**The lattice parameter a of Sc2AlP3 (P-6m2) as a function of pressure**

The aim here is to find the pressure that gives Sc2AlP3 (P-6m2) a lattice parameter a of 3.57 Å, within 0.01 Å. I ran the calculations with r2SCAN in GPAW 26.7.0. The available settings are 0, 2.5, 5, 7.5 and 10 GPa. No runs are possible between or beyond these values.

At 0 GPa, the first run gave 3.68 Å. The current value is too high. Pressure usually shortens the lattice parameters, so I chose 5 GPa as the next setting. It gave 3.62 Å. The last two runs put the target at about 9.2 GPa on a straight line. At 10 GPa, the nearest available setting, I got 3.57 Å. Since this lies within the tolerance, no further runs were needed. The search took three runs in total.

Here is the complete list of runs, in the sequence in which I made them:

| pressure (GPa) | a (Å) |
|---|---|
| 0 | 3.68 |
| 5 | 3.62 |
| 10 | 3.57 |